Our task is to find, among 11 crystals that contain barium, a crystal with a shear modulus of 26.2 GPa, within 3.0 GPa. Each candidate gets its own PBE calculation in the unnamed plane-wave code.

We know the formation energy of every candidate from earlier calculations. The table shows them.

<table>
<tr><th>candidate</th><th>structure</th><th>formation energy (eV/atom)</th></tr>
<tr><td>Ba3SrSi8</td><td>R32</td><td>−0.3722</td></tr>
<tr><td>Ba2ZrNbO6</td><td>Fm-3m</td><td>−3.0483</td></tr>
<tr><td>BaMnBiAs</td><td>I4/mmm</td><td>−0.6194</td></tr>
<tr><td>BaNbSbO6</td><td>P312</td><td>−2.3283</td></tr>
<tr><td>Ba3Zr2SnO9</td><td>Cmmm</td><td>−2.9253</td></tr>
<tr><td>BaCaNCl</td><td>R3m</td><td>−1.4234</td></tr>
<tr><td>BaTiO3</td><td>cubic perovskite</td><td>−3.0915</td></tr>
<tr><td>Ba2MoGeO6</td><td>P4/mmm</td><td>−2.2230</td></tr>
<tr><td>Ba2TiRuO6</td><td>P4/mmm</td><td>−2.4309</td></tr>
<tr><td>BaSrCd4Sb4</td><td>P2/m</td><td>−0.5368</td></tr>
<tr><td>Ba3V2O7</td><td>I4/mmm</td><td>−2.6697</td></tr>
</table>

Earlier results for crystals that contain barium show that those with a higher formation energy mostly have a lower shear modulus. We use that to pick which candidate to try. We try Ba2ZrNbO6 first and find 86.3 GPa. That is too high, so we pick a crystal with a higher formation energy: BaMnBiAs, at −0.6194 eV/atom, which gives 26.8 GPa. So this is the crystal we are looking for, and we stop after two runs.